The aim was to find the share of As replaced by Bi at which the Young's modulus of InAs (zinc blende) came to 54 GPa, within 2 GPa. The runs used r2SCAN in the unnamed code. Only a fixed set of settings was available for the simulations: 0, 25, 50, 75 and 100 %.

A first calculation at 25 % yielded 63 GPa. That was too high, and a single run could not show which way to go, so a second run followed at 0 %. It gave 74 GPa. Fitting a straight line to the last two runs gave an estimate of about 45 %. The closest available setting was 50 %, and it yielded 54 GPa. With that, the target of 54 GPa was met, and the search stopped.